At which biaxial strain in the (001) plane does the band gap of SnO2 (rutile) reach 2.70 eV, within 0.02 eV? Calculations with HSE06@PBE in GPAW are used to answer this question. The geometries were not optimised in these calculations but taken from an earlier relaxation with LDA. Calculations are available only at the following settings: 0, +1, +2 and +3 %.

An initial run is made at 0 %, and it gives 3.01 eV.

With the extreme setting of the first run giving too high a result, every remaining candidate lay on a single side of it. Of these, +1 % was tried next, and the calculation returned 2.90 eV.

Drawing a straight line through the last two points places the target near +2.8 %. The run is made at +3 %, the nearest possible setting, and returns 2.69 eV.

That is close enough to the target of 2.70 eV, so the search stops after three runs.